The task is to find the pressure that brings the band gap of Ga4SeS3 (P3m1) to 1.29 eV, within 0.01 eV. Each run is a calculation with PBE+D3(BJ) in Quantum ESPRESSO. Calculations are available only at the following settings: 0, 1, 2 and 4 GPa.

The first run, at 0 GPa, gives 1.38 eV.

The value from the first run is too high. That run used the outermost setting, so nothing lies further in that direction. We therefore turn to 2 GPa, and obtain 1.22 eV.

Drawing a straight line through the last two points, we expect the target near 1.1 GPa. The run at 1 GPa, the nearest setting, gives 1.30 eV.

That value falls within the tolerance, and the search stops here.